Searching crystals that contain niobium for a given formation energy

There are 11 crystals that contain niobium to choose from, and the goal is a formation energy of −2.59 eV/atom within 0.08 eV/atom. Candidates are calculated in turn with PBE in SIESTA 5.4.2. Earlier calculations already provide the mean nearest-neighbour distance of all candidates:

<table>
<tr><th>candidate</th><th>mean nearest-neighbour distance (Å)</th></tr>
<tr><td>TaNbO4 (Cmmm)</td><td>2.03</td></tr>
<tr><td>Ta3NbC4 (Cmmm)</td><td>2.23</td></tr>
<tr><td>HfTiTaNbN4 (P2/m)</td><td>2.20</td></tr>
<tr><td>NbP (WC type)</td><td>2.55</td></tr>
<tr><td>Nb2N (P-31m)</td><td>2.17</td></tr>
<tr><td>Sc2NbO5 (Cmc2_1)</td><td>2.02</td></tr>
<tr><td>KNaTaNbO6 (Pmmm)</td><td>2.17</td></tr>
<tr><td>Ta3Nb4C7 (C2/m)</td><td>2.23</td></tr>
<tr><td>TiNbV2O8 (Cmm2)</td><td>1.92</td></tr>
<tr><td>NbAl2Ir (P4/mmm)</td><td>2.78</td></tr>
<tr><td>Nb4BPS2 (P-3m1)</td><td>2.44</td></tr>
</table>

The choice follows a trend seen in earlier results for crystals that contain niobium: those with a larger mean nearest-neighbour distance mostly have a higher formation energy as well.

The first candidate is Sc2NbO5, with a formation energy of −3.19 eV/atom. Too low. The next candidate is KNaTaNbO6, whose mean nearest-neighbour distance is larger at 2.17 Å, and it gives −2.63 eV/atom. This is close enough to −2.59 eV/atom, and the search ends here after two runs.